### How the biaxial strain in the (110) plane can bring Ti2C (Fd-3m) to a wanted density

In this section I look for the biaxial strain in the (110) plane that brings the density of Ti2C (Fd-3m) to 4.77 g/cm³, within 0.01 g/cm³, with calculations done in tblite 0.8.0 at the GFN1-xTB level. Only the settings -1.6, -0.8, 0, +0.8 and +1.6 % were available for the runs.

Starting at 0 %, the calculation returns 4.69 g/cm³.

Physics gives a clear hint here: stretching a crystal usually lowers its density. With the value too low, the next setting to try was -0.8 %, and it produced 4.73 g/cm³.

A linear estimate from the last two runs puts the target near -1.60 %, so I chose the nearest available setting, -1.6 %, where the result is 4.77 g/cm³.

This meets the target: at -1.6 % the result is 4.77 g/cm³, after three runs in total.